For ZnO (rock salt), the task is to locate the share of Zn replaced by Cu that gives a shear modulus of 69.74 GPa, with a tolerance of 1.00 GPa. The runs are done with PBEsol in VASP. The calculations can only be run at the following settings: 0, 25, 50, 75 and 100 %.

Our first run is at 100 %. It gives 40.31 GPa. Since the first run, made at the end of the range, gave a value that was too low, every setting that could raise it lies on the same side. We take 75 % next and find 48.87 GPa. Drawing a straight line through the last two results, we expect the target near 14 %. We run the closest available setting, 25 %, and obtain 63.99 GPa. From a straight line through the two latest points, the target should lie near 6 %. The closest setting available, 0 %, yields 69.42 GPa. With this value inside the tolerance, the search is complete after four runs.